We have 9 crystals of three elements, and we want to find one with a density of 6.7 g/cm³, within 0.1 g/cm³. The density is calculated with PBE+D2 in Quantum ESPRESSO, one candidate at a time. To guide the search, we can use the mean atomic mass, which is known for all candidates. Here it is:

| candidate | structure | mean atomic mass (u) |
|---|---|---|
| YInN2 | P4/mmm | 57.9 |
| Al3As2N | P3m1 | 40.8 |
| InAlN2 | P-4m2 | 42.5 |
| Co2PI | P-6m2 | 68.9 |
| Al3SbAs2 | P3m1 | 58.8 |
| Al3InN4 | P-43m | 31.5 |
| InNiPd2 | F-43m | 96.6 |
| Sc2Ge2Se5 | P-3m1 | 70.0 |
| GeSnS2 | R-3m | 63.9 |

Among crystals of three elements, a higher mean atomic mass mostly goes together with a higher density, as earlier results show. This gives us a useful hint for choosing the next candidate.

Our first choice is InNiPd2, and the calculation gives 10.5 g/cm³.

To bring the value down, a crystal with a lower mean atomic mass is needed. Al3SbAs2, with a mean atomic mass of 58.8 u, gives 4.0 g/cm³.

A linear estimate from the last two results suggests a mean atomic mass of about 74.5 u. Among the crystals still left, Sc2Ge2Se5 is nearest, at 70.0 u. Its result is 5.1 g/cm³.

Here the search stops without a result. If we follow the rule that guided it and look at the values gathered so far, the mean atomic mass we are after should be between 70.0 u and 96.6 u. No untried candidate sits inside those bounds. Of all the crystals we computed in three runs, Sc2Ge2Se5 came closest, with a value of 5.1 g/cm³.